To find out which strain along [100] under uniaxial stress gives Co2NiSi6 (I4/mmm) a uniaxial stress of -4.295 GPa, within 0.500 GPa, we carry out a series of LDA calculations in CP2K 2026.2. Calculations are available only at the following settings: -2, -1, +1 and +2 %.

A first calculation at +2 % yields 4.630 GPa. The value so far is too high. Since more stretching needs more tensile stress, the next setting to try is -1 %, which gives -2.312 GPa. From a linear estimate based on the last two runs, the target should be reached near -1.9 %. The closest setting we can use is -2 %, and it yields -4.485 GPa. With that, the target is met within the tolerance, and the search ends.